Calculations with Stillinger-Weber, performed in LAMMPS 22 Jul 2025, are used to locate the strain along [1-100] under uniaxial stress at which Zn3CdS4 (P3m1) has a volume per atom of 20.746 Å³, within 0.020 Å³. Within this study, a crystal can be computed at -2.4, -1.2, 0, +1.2 and +2.4 % only.

An initial run is made at +2.4 %, and it gives 21.140 Å³. It is well established that stretching a crystal usually gives it more volume. As the current result was too high, the setting 0 % was the sensible next choice, and it returned 20.962 Å³.

Drawing a straight line through the last two points places the target near -2.9 %. The run is made at -2.4 %, the nearest possible setting, and returns 20.756 Å³. This meets the target within the tolerance, and three runs were needed in all.